One candidate at a time, MACE-MPA-0 calculations in MACE give the volume per atom of 12 crystals that contain tin, with the aim of reaching 28.773 Å³ within 0.700 Å³. Each candidate's mean atomic mass is known beforehand and is shown in the following table.

| candidate | mean atomic mass (u) |
|---|---|
| BaSr3Zr2Sn2O12 (I4mm) | 50.60 |
| HfTiSnPbO6 (F-43m) | 64.83 |
| SnSiO4 (I4_1/amd) | 35.13 |
| LiAlPtSn (F-43m) | 86.93 |
| BaSn3 (P6_3/mmc) | 123.37 |
| ZrHf2SnO8 (Immm) | 57.91 |
| Ge2SnTe3 (P4/mmm) | 107.80 |
| Si3Ge4Sn (Pmm2) | 61.69 |
| Si3Ge2SnN8 (Pm) | 32.88 |
| Mg3SnO4 (Cm) | 31.95 |
| Ba3Zr2SnO9 (P4/mmm) | 57.14 |
| La2CoSnO6 (Fm-3m) | 55.15 |

For crystals that contain tin, earlier results indicate that the mean atomic mass and the volume per atom tend to rise together: a higher mean atomic mass mostly means a larger volume per atom. The choice of candidates follows this. Starting with ZrHf2SnO8, the calculation gives 12.893 Å³. This is too low, so a crystal with a higher mean atomic mass is next: Ge2SnTe3, whose mean atomic mass is 107.80 u. It gives 28.973 Å³. This crystal is the one that was looked for, and the search ends after two runs.